### Setting the share of Ge replaced by Si to reach a chosen volume per atom in LiAlGe (half-Heusler)

For LiAlGe (half-Heusler), we search for the share of Ge replaced by Si that brings the volume per atom to 17.302 Å³. A result within 0.030 Å³ counts as a match. The method is PBEsol, and the program is Quantum ESPRESSO. The runs are limited to 0, 25, 50, 75 and 100 %.

At 75 %, the first run gives 17.189 Å³. This is too low. One run does not show which way to go. So we make a second run at 25 %. It gives 17.420 Å³. The last two runs give a linear estimate of about 51 %. The nearest available setting is 50 %. It gives 17.321 Å³. That is close enough to the target of 17.302 Å³. The search stops here.